### Exercise: screening crystals that contain nitrogen by density

Which of 15 crystals that contain nitrogen has a density of 7.649 g/cm³, within 0.300 g/cm³? The density is calculated with PBEsol in Quantum ESPRESSO, one candidate at a time.

The following table gives the known mean atomic mass of each candidate.

| candidate | mean atomic mass (u) |
|---|---|
| Ga3AlN4 (I-42m) | 36.5 |
| Ga2SbN (Cm) | 68.8 |
| Zr4HfN5 (I4/m) | 61.3 |
| NbMoN2 (Cm) | 54.2 |
| Ti3N2O3 (Cmc2_1) | 27.5 |
| Ti7CrCN3 (C2) | 36.8 |
| HfMoN2 (P312) | 75.6 |
| Ga2AsN (P3m1) | 57.1 |
| HfTi4V2N7 (R3m) | 40.7 |
| HfTaCN (P4/mmm) | 96.4 |
| ScAlInN3 (Imm2) | 38.1 |
| Ga3B3AsN5 (Cm) | 32.2 |
| Nb4VRuN6 (P3m1) | 50.6 |
| ZrHfTi4N6 (P3m1) | 45.4 |
| ScAl2N3 (P3m1) | 23.5 |

We can be guided by a trend seen before in crystals that contain nitrogen: those with a higher mean atomic mass mostly have a higher density.

For the first candidate, HfMoN2, we obtain a density of 11.767 g/cm³. We are above the target, so we move to ZrHfTi4N6, with a lower mean atomic mass of 45.4 u. Its result is 7.487 g/cm³. This is the crystal we were looking for, so the search ends after two runs.